ZrNbPb2O6 (P4/mmm): finding the pressure that gives the wanted density

The task: find the pressure at which ZrNbPb2O6 (P4/mmm) has a density of 8.56 g/cm³, within 0.03 g/cm³. We use SevenNet-l3i5 in SevenNet for each run. Keep the available settings in mind. They are 0, 4, 8 and 12 GPa, and nothing in between.

We start at 0 GPa. The result is 7.99 g/cm³. With the value too low, we look to what we know: pressure raises the density. This points to 8 GPa, which gives 8.39 g/cm³.

A straight line through the last two runs reaches the target at about 11.4 GPa. The nearest available setting is 12 GPa. It gives 8.56 g/cm³. That is within the tolerance, so the search stops here.